Finding a crystal with a given maximum zone-centre phonon frequency without LO shift among crystals with the hcp structure

The task is to find, among 14 crystals with the hcp structure, a crystal whose maximum zone-centre phonon frequency without LO shift is 93.40 cm⁻¹ within 7.00 cm⁻¹. We use r2SCAN in VASP and calculate one candidate after the other.

For each candidate, the volume per atom is known from earlier calculations, as shown in the table.

| candidate | volume per atom (Å³) |
|---|---|
| Co | 10.58 |
| Ru | 13.49 |
| W | 16.38 |
| Rh | 13.81 |
| Cu | 11.50 |
| Sr | 57.03 |
| Ta | 18.55 |
| Au | 17.60 |
| Tm | 32.93 |
| Sc | 24.96 |
| Pd | 15.05 |
| Pb | 30.93 |
| Y | 33.47 |
| Be | 7.92 |

Among crystals with the hcp structure, earlier results show the maximum zone-centre phonon frequency without LO shift mostly falling as the volume per atom rises: a larger volume per atom usually means a lower maximum zone-centre phonon frequency without LO shift. This guides the search.

Starting with Pd, we get a maximum zone-centre phonon frequency without LO shift of 212.79 cm⁻¹. The value is too high, so we choose Sc, which has a larger volume per atom of 24.96 Å³. The calculation gives 236.23 cm⁻¹. Unexpectedly, Sc lands further from the target than before. The volume per atom alone does not decide the result. We keep searching. We need a lower result, which points to a larger volume per atom. Y, with 33.47 Å³, gives 159.31 cm⁻¹. Too high. Next is Sr, whose volume per atom is larger, at 57.03 Å³. Its result is 92.15 cm⁻¹. That meets the target of 93.40 cm⁻¹ within the tolerance, so this is the crystal we wanted.